**Searching among crystals that contain silver for a crystal with a target density**

This experiment searches 13 crystals that contain silver for a density of 7.243 g/cm³, allowing 0.200 g/cm³ either way. Each candidate is calculated separately with PET-MAD-S 1.6, using UPET 0.3.1. The following table lists the candidates with their mean atomic mass, which is known beforehand.

| candidate | mean atomic mass (u) |
|---|---|
| AlAg (C2/m) | 67 |
| KTa2AgS6 (Cmmm) | 70 |
| Al2CuAg (Imm2) | 56 |
| MgAg2GeS4 (I-4) | 55 |
| AgS (zinc blende) | 70 |
| Ag2O (Pn-3m) | 77 |
| Ag4PbP10 (R3m) | 63 |
| Ca3Ag3AsP2 (P-62m) | 65 |
| Ag6BiSb (P-6m2) | 122 |
| Ag3Sn4 (Amm2) | 114 |
| CdAg2SiSe4 (I-4) | 84 |
| Ag2Pd (Immm) | 107 |
| AgAu2 (Cmcm) | 167 |

The choice of candidates is guided by a trend seen in earlier results for crystals that contain silver: where the mean atomic mass is higher, the density is mostly higher as well.

The first candidate is Ca3Ag3AsP2, with a density of 5.255 g/cm³.

The value is too low. We move to a higher mean atomic mass and take Ag2O (77 u), which gives 7.118 g/cm³.

The result matches the target of 7.243 g/cm³ within the tolerance, and this crystal is the one sought. The search ends after two runs.